**A search over crystals that contain lithium for a chosen effective hole mass**

Which of 9 crystals that contain lithium has an effective hole mass of 0.18 mₑ, give or take 0.02 mₑ? To answer this, we calculate the effective hole mass of one candidate after another, using PBEsol in VASP 6.6.1. The table below lists the minimum direct gap of every candidate, taken from earlier calculations.

```
candidate   structure  minimum direct gap (eV)
BaSrLi2Br6     P4/mmm                     3.37
LiZnPSe4          I-4                     2.00
Li2AlGaSe4        I-4                     2.50
LiNbS3            R3c                     0.67
Li3Ag3I5Br       P3m1                     1.48
LiNbS3            R-3                     1.07
LiIn2CuTe4        I-4                     0.64
LiIn2AgSe4        I-4                     0.76
LiHf2SbO6       I-42m                     1.79
```

For crystals that contain lithium, earlier results suggest that a larger minimum direct gap mostly goes with a larger effective hole mass. This trend helps us decide which candidate to try next.

We begin the search with LiNbS3 (R3c), obtaining an effective hole mass of 0.63 mₑ.

The result lies above the target. Following the rule of thumb, we pick a crystal whose minimum direct gap is smaller, namely LiIn2CuTe4 (0.64 eV), and obtain 0.19 mₑ.

The search among the crystals is complete, since this one meets the target of 0.18 mₑ.